Search among crystals that contain titanium for a given elastic constant C11

The question is which of 14 crystals that contain titanium has an elastic constant C11 of 307.2 GPa, within 20.0 GPa. I calculate the elastic constant C11 with PET-OMat-S in UPET 0.3.1, one candidate at a time.

I collected the volume per atom of the candidates from earlier calculations in the following table.

| candidate | volume per atom (Å³) |
|---|---|
| HfTiGe2 (P4/mmm) | 18.928 |
| YTiSn (P4/nmm) | 24.235 |
| TiNb2N3 (P4/mmm) | 10.632 |
| ZrTi2MnO6 (R3) | 11.519 |
| Ti2Ru2CN (I-4m2) | 11.869 |
| TiCr3N4 (Pm-3m) | 8.990 |
| Ti2V3Ge3 (P6_3/mcm) | 15.031 |
| Ti3FeSi4 (R3) | 14.201 |
| TiFe3 (P4/mmm) | 12.152 |
| TiV3W8 (P-4m2) | 16.953 |
| Ti3CoSi8 (Pm-3m) | 16.411 |
| Ti3NbN4 (Pm-3m) | 10.030 |
| Ti2Al3NiRu4 (P4mm) | 13.786 |
| Ti3Cr2MoN6 (P-6) | 9.957 |

Earlier results for crystals that contain titanium show that those with a larger volume per atom mostly have a lower elastic constant C11. This relation guides the choice among the candidates.

The first calculation, for Ti3NbN4, gives an elastic constant C11 of 535.6 GPa. The value lies above the target, which points to a larger volume per atom. The next candidate is TiV3W8, with 16.953 Å³, and it yields 317.8 GPa. That is within tolerance of the target, so this is the crystal the search was for.